This search targets a density of 5.50 g/cm³, within 0.01 g/cm³, for InAlN2 (P3m1). The variable is the biaxial strain in the (0001) plane, and PBEsol calculations in VASP supply each value. We restrict the runs to -1, -0.5, 0, +0.5 and +1 %, and no intermediate settings are computed.

Starting at 0 %, we find 5.46 g/cm³.

The current result is too low, and stretching a crystal usually lowers its density. The next run therefore uses −1 % and yields 5.54 g/cm³.

A linear estimate places the target at about −0.50 %. Taking the nearest available setting, −0.5 %, we obtain 5.50 g/cm³.

With this result inside the tolerance, the search concludes.

The table below lists every run described above, in the order in which it was made.

```json
[
  {"strain (%)": 0, "density (g/cm³)": 5.46},
  {"strain (%)": -1, "density (g/cm³)": 5.54},
  {"strain (%)": -0.5, "density (g/cm³)": 5.50}
]
```